Here the target is a density of 8.117 g/cm³ for ZrHfO4 (P2_1/m), within 0.007 g/cm³, and the quantity we vary is the biaxial strain in the (010) plane. Calculations are done with PBE in VASP 6.6.1. Keep in mind that calculations are available only at -1.5, -1, -0.5 and 0 %, so the answer has to be one of these settings.

We start at -1 % and obtain 8.212 g/cm³.

So far the result is too high. Recall that stretching a crystal usually lowers its density. Following that, we try -0.5 % next and obtain 8.162 g/cm³.

Fitting a straight line to the last two results suggests -0.05 %. Rounding to the nearest available setting, we run 0 % and get 8.113 g/cm³.

This meets the target of 8.117 g/cm³ within the tolerance, so no further runs are needed.

For reference, here are all the runs in the order they were carried out.

```
strain (%),density (g/cm³)
-1,8.212
-0.5,8.162
0,8.113
```